Nb4N5 (I4/m): vary share of N replaced by C until the formation energy is -0.8625 eV/atom (tolerance 0.0500 eV/atom). Calculated with PBE using CP2K 2026.2. Runs are available only at 0, 20, 80 and 100 %.

Initial setting 0 %, result -1.0822 eV/atom.

Result of the first run is below the target. That run already sat at the limit of the range, so the search can only move one way. 20 % gives -0.8815 eV/atom.

This is within the tolerance around the target of -0.8625 eV/atom, so the search ends here after two runs.